# Tuning ReWMo2S8 (P-6m2) to a set mean nearest-neighbour distance through the strain along [11-20] under uniaxial stress

Search for ReWMo2S8 (P-6m2): at what strain along [11-20] under uniaxial stress is the mean nearest-neighbour distance equal to 2.391 Å, within 0.001 Å? Each run is a PBE+D3(BJ) calculation in GPAW. Runs are available only at 0, +1, +2 and +3 %.

Starting at 0 % gives 2.400 Å. The first run used the setting at the end of the range, and its value was too high. Only settings on one side remain. The next run uses +1 % and gives 2.397 Å. By a straight line through the last two results, the target lies near +3.0 %. So the next run is at +3 %. It gives 2.391 Å. This is within the tolerance. The search ends.